A target band gap among crystals of space group C2/m that contain oxygen

A band gap of 2.992 eV, within 0.100 eV, is the target for a search among 9 crystals of space group C2/m that contain oxygen. Each candidate is calculated in turn with r2SCAN+rVV10 in the unnamed code. The geometries used here were obtained from an earlier relaxation with r2SCAN.

The table below lists the known mean atomic mass of each candidate.

| candidate | mean atomic mass (u) |
|---|---|
| NbGaO4 | 38 |
| AlIn2Cu3O6 | 45 |
| Sr2NiTeO6 | 46 |
| In4PIO4 | 68 |
| GaIn2Cu3O6 | 49 |
| Bi4PIO4 | 106 |
| Na2CoSnO4 | 36 |
| LuNbO4 | 55 |
| Mg4NiO5 | 24 |

A trend is known from earlier results for crystals of space group C2/m that contain oxygen: a higher mean atomic mass mostly goes with a smaller band gap. It is applied here to guide the choice. The first candidate is AlIn2Cu3O6, with a calculated band gap of 1.057 eV. A lower mean atomic mass is sought because the last value is too low. The candidate Mg4NiO5 (24 u) is taken and gives 3.052 eV. The crystal sought is thereby found, and no further candidates are examined.